We determine the pressure at which the change in volume per atom of SrZn2Sb2 (P-3m1) reaches -11.87 % within 0.40 %, using PBEsol calculations in the unnamed code. Calculations are available only at the following settings: 2, 4, 6 and 8 GPa.

Starting at 2 GPa, the calculation returns -3.78 %. With the first result, obtained at the end of the range, exceeding the target, the remaining candidates all lie on one side. 4 GPa follows and yields -6.93 %. A straight line through the last two runs reaches the target at about 7.1 GPa. The nearest available setting, 8 GPa, gives -11.96 %. This lies within the tolerance, and the search ends.